## Finding a crystal with a chosen ionisation energy among films that contain gallium

The question is which of 11 films that contain gallium has an ionisation energy of 5.15 eV, within 0.04 eV. The ionisation energy is calculated with PBE in Quantum ESPRESSO, one candidate at a time. Earlier calculations give the following mean nearest-neighbour distances for the candidates:

```
candidate,crystal structure,film,mean nearest-neighbour distance (Å)
Ga2In3P5(100),I-4m2,6.1 Å,2.472
GaBiO3(001),C2/m,6.9 Å,2.054
Ga5AsP4(100),Imm2,5.9 Å,2.374
AlGa4P5(100),I-4m2,5.8 Å,2.360
Ga3In2P5(010),Cm,4.0 Å,2.356
GaIn5P6(10-10),P31m,18.7 Å,2.491
GaAlN2(100),Pmn2_1,6.3 Å,1.850
InGaZnO4(11-20),R3m,8.4 Å,1.968
GaInP2(11-20),P3m1,4.0 Å,2.365
AlGaO3(100),C2/m,5.2 Å,1.853
GaCuS2(11-20),P3m1,5.7 Å,2.248
```

Looking at earlier results for films that contain gallium, the ones with a larger mean nearest-neighbour distance mostly show a lower ionisation energy, so the mean nearest-neighbour distance serves as a guide in the choice. First up is GaBiO3(001), with an ionisation energy of 5.32 eV. The result is above the target, so I moved to a crystal with a larger mean nearest-neighbour distance, namely GaCuS2(11-20) (2.248 Å). That gives 5.23 eV. The linear estimate through the last two runs is a mean nearest-neighbour distance near 2.420 Å. The best match left is Ga5AsP4(100), with 2.374 Å, giving 5.32 eV. So Ga5AsP4(100) didn't follow the trend. Its result is further off, and the mean nearest-neighbour distance is evidently not all that counts. To bring the value down, the next candidate needs a larger mean nearest-neighbour distance. That is Ga2In3P5(100), with 2.472 Å, which gives 5.16 eV. So this crystal is the one, found after four runs.